## Search over biaxial strain in the (001) plane for a chosen strain normal to the plane of Sr2HfTiO6 (Amm2)

For Sr2HfTiO6 (Amm2), the biaxial strain in the (001) plane is varied until the strain normal to the plane reaches -1.46 % within 0.10 %. All runs use SevenNet-0 in SevenNet. The set of permitted settings is limited to -2, -1, +1 and +2 %.

Starting at -1 %, the run returns 0.75 %. The result is too high, and because a crystal that is stretched in a plane usually gets thinner across it, the search moves to +2 %. This run gives -1.43 %. The target of -1.46 % is met within the tolerance after two runs.